Find the strain along [0001] under uniaxial stress that brings the band gap of Ga3In5Se6S2 (P3m1) to 0.415 eV within 0.010 eV. Calculations use PBE+D3(BJ) in VASP 6.6.1. We may carry out runs at -1.6, -0.8, 0, +0.8 and +1.6 % and at no intermediate or additional settings.

Starting at 0 %, the calculation gives 0.523 eV.

The result is too high. To find the direction a second run is needed: at -0.8 % it gives 0.468 eV.

A straight line through the last two runs reaches the target at about -1.57 %. The nearest available setting is -1.6 %, which gives 0.410 eV.

This is within the tolerance of the target, so the search ends here.